## Screening crystals of space group Pm by density

Which of 8 crystals of space group Pm has a density of 3.90 g/cm³, within 0.30 g/cm³? The density is calculated with PET-MAD-S 1.6 in UPET, one candidate at a time. Candidates with their known mean atomic mass:

| candidate | mean atomic mass (u) |
|---|---|
| Cr3Ru3P2 | 65 |
| BaCa7Pb16 | 156 |
| Ta3NbO10 | 57 |
| Ta2WMoCN | 111 |
| Na8Tl2Br2ClF7 | 46 |
| NaScAl4 | 29 |
| AlGa2InAs4 | 73 |
| Ta2NbCN2 | 82 |

Earlier results for crystals of space group Pm show that those with a higher mean atomic mass mostly have a higher density. This guides the choice of candidate. Starting with Cr3Ru3P2 gives 8.57 g/cm³. The last result is too high. A lower mean atomic mass points to NaScAl4 (29 u), which gives 2.51 g/cm³. A linear estimate from the last two results gives a mean atomic mass of about 37 u. The closest remaining candidate is Na8Tl2Br2ClF7, with 46 u. It gives 4.26 g/cm³. The search ends here without a match. Going by the results so far and the search rule, the wanted crystal should have a mean atomic mass between 29 u and 46 u. None of the untried candidates falls in that range. The closest result was that of Na8Tl2Br2ClF7, at 4.26 g/cm³.